Calculations with PBE in GPAW were used to find, among 10 films with (11-20) faces, one whose ionisation energy is 4.85 eV, within 0.10 eV. One candidate was calculated at a time. The calculations were done on structures that had previously been relaxed with r2SCAN. Listed below is the band gap of each candidate, taken from earlier calculations.

```json
[
  {"candidate": "KSn2AsBr2(11-20)", "crystal structure": "P-6m2", "film": "4.2 Å", "band gap (eV)": 1.2},
  {"candidate": "In2SbP(11-20)", "crystal structure": "P3m1", "film": "4.4 Å", "band gap (eV)": 1.7},
  {"candidate": "Cd2PI(11-20)", "crystal structure": "P3m1", "film": "8.7 Å", "band gap (eV)": 1.3},
  {"candidate": "ZnCdTe2(11-20)", "crystal structure": "P3m1", "film": "6.6 Å", "band gap (eV)": 2.0},
  {"candidate": "CdHgTeS(11-20)", "crystal structure": "P3m1", "film": "8.7 Å", "band gap (eV)": 1.2},
  {"candidate": "BaS(11-20)", "crystal structure": "NiAs type", "film": "10.9 Å", "band gap (eV)": 1.7},
  {"candidate": "Ba2PCl(11-20)", "crystal structure": "R-3m", "film": "6.9 Å", "band gap (eV)": 0.5},
  {"candidate": "Mg2PCl(11-20)", "crystal structure": "P-6m2", "film": "13.4 Å", "band gap (eV)": 1.5},
  {"candidate": "NaCNO(11-20)", "crystal structure": "R3m", "film": "3.5 Å", "band gap (eV)": 5.0},
  {"candidate": "PbSbAsO6(11-20)", "crystal structure": "P312", "film": "10.4 Å", "band gap (eV)": 2.6}
]
```

For films with (11-20) faces, a larger band gap has been found in earlier results to go mostly with a higher ionisation energy. The choice was guided by this. The search was started with In2SbP(11-20), which gave 5.08 eV. The result exceeded the target, and Mg2PCl(11-20), whose band gap was 1.5 eV, was chosen for its smaller band gap. It gave 4.91 eV. The tolerance is met, so this is the crystal that was being looked for.